### Searching crystals that contain indium for a target effective hole mass

There are 10 crystals that contain indium to choose from. We want one with an effective hole mass of 0.55 mₑ, give or take 0.06 mₑ. Each candidate is calculated in turn with PBE in the unnamed plane-wave code. For each candidate, the band gap comes from earlier calculations. They are listed here.

| candidate | structure | band gap (eV) |
|---|---|---|
| AlGa3In3BN8 | Cm | 0.7 |
| In2Ag2IBr2Cl | P4mm | 1.1 |
| Sc2AlInO6 | R3 | 3.6 |
| Al4In4SbAs3P4 | R3m | 0.7 |
| Al3GaIn2P6 | Cm | 1.5 |
| ScInN2 | Fd-3m | 1.6 |
| ScInN2 | P4/nmm | 0.6 |
| Li7InO4 | C2/m | 0.8 |
| ScInO3 | R3c | 2.7 |
| ScGaInN3 | C2/m | 1.7 |

For crystals that contain indium, earlier results point one way. When the band gap is larger, the effective hole mass is mostly larger too. That helps decide which candidate to try.

The first candidate is Al3GaIn2P6. Its effective hole mass comes out at 0.25 mₑ. That falls short. Next is ScGaInN3, whose band gap is larger at 1.7 eV. The calculation yields 0.55 mₑ. This is the crystal the search was looking for.